Identifying a candidate with the required volume per atom among crystals of two elements

This section searches 16 crystals of two elements for one with a volume per atom of 13.94 Å³ within 0.80 Å³. Each candidate's volume per atom is calculated in turn with PBE, using VASP.

The candidates, with their previously known mean atomic masses, are these:

```json
[
  {"candidate": "Dy2Ti", "structure": "P6/mmm", "mean atomic mass (u)": 124.29},
  {"candidate": "ReBi2", "structure": "I4/mmm", "mean atomic mass (u)": 201.39},
  {"candidate": "PbO2", "structure": "Pnnm", "mean atomic mass (u)": 79.73},
  {"candidate": "CsH2", "structure": "P-1", "mean atomic mass (u)": 44.98},
  {"candidate": "Zn4C", "structure": "P-43m", "mean atomic mass (u)": 54.71},
  {"candidate": "Be2Cd", "structure": "Immm", "mean atomic mass (u)": 43.48},
  {"candidate": "MnSi", "structure": "P4/mmm", "mean atomic mass (u)": 41.51},
  {"candidate": "WC4", "structure": "P-6m2", "mean atomic mass (u)": 46.38},
  {"candidate": "Sb5C2", "structure": "P2/m", "mean atomic mass (u)": 90.40},
  {"candidate": "Si3N4", "structure": "I-43d", "mean atomic mass (u)": 20.04},
  {"candidate": "PtGe", "structure": "WC type", "mean atomic mass (u)": 133.86},
  {"candidate": "Pt2Br3", "structure": "P6/mmm", "mean atomic mass (u)": 125.97},
  {"candidate": "SiO2", "structure": "I4_122", "mean atomic mass (u)": 20.03},
  {"candidate": "GaN", "structure": "Cm", "mean atomic mass (u)": 41.87},
  {"candidate": "Mo3H", "structure": "Pmmm", "mean atomic mass (u)": 72.21},
  {"candidate": "PbS", "structure": "P3_212", "mean atomic mass (u)": 119.63}
]
```

Among crystals of two elements, a higher mean atomic mass has mostly gone with a larger volume per atom in earlier results. This trend is used to choose which candidate to try.

The first candidate is PbS, whose volume per atom comes out at 30.39 Å³.

Since the result is above the target, Si3N4 is chosen next for its lower mean atomic mass of 20.04 u. Its result is 9.76 Å³.

Linear estimate from the last two results: mean atomic mass about 40.22 u. Closest remaining candidate: MnSi, at 41.51 u. Result: 11.40 Å³.

A straight line through the two most recent results gives an estimated mean atomic mass of 74.76 u for the target. Mo3H, whose mean atomic mass of 72.21 u is the nearest available, gives 13.54 Å³.

With this the search is complete after four runs: this is the crystal required.